**Thickness of a hydrogen-capped film with (11-20) faces as a route to a target ionisation energy in SiC (wurtzite)**

For SiC (wurtzite), we seek the thickness of a hydrogen-capped film with (11-20) faces at which the ionisation energy comes to 5.14 eV within 0.01 eV, using PBEsol calculations in SIESTA. Calculations are available only at 6.2, 7.7, 9.2 and 10.8 Å, so the answer must be chosen from these settings.

The first run, at 6.2 Å, gives 5.27 eV. The value from the first run, made at a limiting setting, exceeds the target. The search therefore continues on the only side left, where 9.2 Å gives 5.06 eV.

With the target bracketed by the runs at 6.2 Å and 9.2 Å, the next run at 7.7 Å yields 5.14 eV. This agrees with the target of 5.14 eV within the tolerance, so the search ends after three runs.

A complete list of the runs, in the order they were made, appears in the table below.

```
thickness (Å)  ionisation energy (eV)
6.2                              5.27
9.2                              5.06
7.7                              5.14
```